The aim is to find the biaxial strain in the (001) plane at which CoSi2 (fluorite) has an in-plane stress of -5.970 GPa, within 0.600 GPa. The runs use PBE in CP2K 2026.2. The possible settings are -3, -1.5, +1.5 and +3 %. Values between them were not calculated.

The first run is made at +1.5 %. The result is 3.129 GPa. The last result was too high. In general, more stretching needs more tensile stress. This led to -3 % as the next setting, with a result of -6.222 GPa. The value is within the tolerance of the target, so the search stopped.